**Among crystals that contain sulfur: which crystal has the minimum direct gap we need**

The task: among 15 crystals that contain sulfur, find one whose minimum direct gap is 4.4 eV, within 0.1 eV. We run mBJ in VASP for one crystal at a time. The crystal structures were relaxed beforehand with a different method, HSE06. For each candidate we already know the mean atomic mass. The table lists it.

<table>
<tr><th>candidate</th><th>structure</th><th>mean atomic mass (u)</th></tr>
<tr><td>CdS</td><td>wurtzite</td><td>72</td></tr>
<tr><td>LiAl2AgS4</td><td>I-4</td><td>37</td></tr>
<tr><td>Zr2Hf2SeS7</td><td>Cm</td><td>70</td></tr>
<tr><td>Zn6SeS5</td><td>P-62m</td><td>53</td></tr>
<tr><td>GaInCu2S4</td><td>I-42m</td><td>55</td></tr>
<tr><td>Zn4CdSe3S2</td><td>R3m</td><td>67</td></tr>
<tr><td>Cd6SeS5</td><td>P-62m</td><td>76</td></tr>
<tr><td>Mg6SeS5</td><td>P-62m</td><td>32</td></tr>
<tr><td>Ca6SeS5</td><td>P-62m</td><td>40</td></tr>
<tr><td>Be2Cd3Se4S</td><td>I-4m2</td><td>70</td></tr>
<tr><td>ZnS</td><td>P3m1</td><td>49</td></tr>
<tr><td>GaCd2AuS4</td><td>I-42m</td><td>77</td></tr>
<tr><td>CdS</td><td>P3m1</td><td>72</td></tr>
<tr><td>MgS</td><td>P3m1</td><td>28</td></tr>
<tr><td>CdCu2GeSe2S2</td><td>C2</td><td>67</td></tr>
</table>

Earlier results for crystals that contain sulfur link the two properties the opposite way: a higher mean atomic mass mostly comes with a smaller minimum direct gap. This holds for crystals that contain sulfur, and we use it to guide the choice.

The first candidate is GaCd2AuS4. Its minimum direct gap comes out as 1.5 eV. That is too low. So next we pick a crystal with a lower mean atomic mass: Ca6SeS5, at 40 u. It gives 3.6 eV. The result is too low. We move to a lower mean atomic mass and take MgS (28 u). It gives 5.1 eV. Draw a straight line through the last two results. It reaches the target near a mean atomic mass of 34 u. The closest remaining candidate is Mg6SeS5 (32 u), and it gives 4.3 eV. So the search ends here, after four runs. This is the crystal we wanted.